The question here is which pressure gives CoNi4Cu5 (P-6m2) a lattice parameter c of 20.44 Å, within 0.03 Å. It is answered by a series of PET-OMat-S calculations in UPET. Calculations are available only at the settings 0, 5, 10 and 20 GPa.

Starting at 0 GPa, the calculation produces 20.80 Å. The value so far is too high. Since pressure usually shortens the lattice parameters, the next run used 10 GPa, which gave 20.43 Å. The result falls within the tolerance, which ends the search after two runs. If the results are interpolated, the setting that gives exactly 20.44 Å is about 9.73 GPa.